Which of the 13 crystals of space group Pmm2 reaches a shear modulus of 29.18 GPa, within 4.00 GPa? We answer this by calculating candidates one at a time with PBEsol in VASP.

Previous calculations supply the volume per atom of each candidate. They are summarised in the following table.

```
candidate   volume per atom (Å³)
HgPb3Te3S                   31.2
BeCd2HgSe4                  25.1
PdIrSi2                     13.7
BeCd2HgS4                   21.8
TiWN2                        9.7
NiRuWMo                     13.7
Zn4TeSeS2                   22.0
AlGaIn2Sb4                  31.7
BeCd2HgTe4                  30.8
YZrHf2                      23.5
Al4As3P                     22.3
CdSnTeSe                    27.7
ScAgTeS                     22.2
```

A useful guide comes from earlier results for crystals of space group Pmm2: where the volume per atom is larger, the shear modulus is mostly lower. We started with PdIrSi2, which gives 85.51 GPa. Too high. We therefore moved to a larger volume per atom and took Zn4TeSeS2, with 22.0 Å³. It yields 29.40 GPa. With this value inside the tolerance, the search is complete and this crystal is the answer.